Target: a volume per atom of 14.566 Å³ (tolerance 0.040 Å³) for MoSiGe (Pnma), adjusted through the biaxial strain in the (001) plane. Method: PET-MAD-S 1.6, UPET. Calculations are available only at -1.2, 0, +1.2 and +2.4 %.

Starting at 0 %, the calculation gives 14.826 Å³.

It is known that stretching a crystal usually gives it more volume. As the value so far is too high, the next run used −1.2 % and yielded 14.538 Å³. This meets the target: −1.2 %, with 14.538 Å³, after two runs.